There are 12 films with (100) faces to choose from. We look for one with a surface energy of 1.19 J/m², within 0.06 J/m², calculating one candidate at a time with PET-OMAD-S+D3(BJ) in UPET 0.3.1. The mean nearest-neighbour distance of each candidate has been calculated before. The table that follows reports these results.

```
candidate         crystal structure    film  mean nearest-neighbour distance (Å)
Sr2MgWO6(100)                  I4/m   5.6 Å                               1.9490
Zn3Hg2Te5(100)                I-4m2   8.8 Å                               2.6288
Al3Ga2As3P2(100)               Imm2   6.0 Å                               2.3670
Sc5AlN6(100)                   C2/m   4.7 Å                               2.0888
Mg4CdS5(100)                  I-4m2   4.0 Å                               2.3695
ZnCdF4(100)                    Cmmm  13.9 Å                               2.0434
Mg3Zn2HgO6(100)                  C2  14.7 Å                               1.9552
In3SbAsP(100)                  Imm2   8.9 Å                               2.6029
SnSiO4(100)                  Pmn2_1   4.4 Å                               1.7387
AlGa2P3(100)                  I-4m2   7.7 Å                               2.3200
Mg2Sn3O8(100)                  C2/m   4.9 Å                               1.9680
SrCaTi2O6(100)                I-42m  10.8 Å                               1.9661
```

Among films with (100) faces, a larger mean nearest-neighbour distance has in earlier results mostly gone together with a lower surface energy. The search draws on this tendency.

We begin with Mg4CdS5(100), which gives 0.71 J/m². The result falls short of the target. We therefore turn to AlGa2P3(100), whose mean nearest-neighbour distance of 2.3200 Å is smaller. Its value is 1.22 J/m². This meets the target of 1.19 J/m² within the tolerance. The crystal sought has been found after two runs.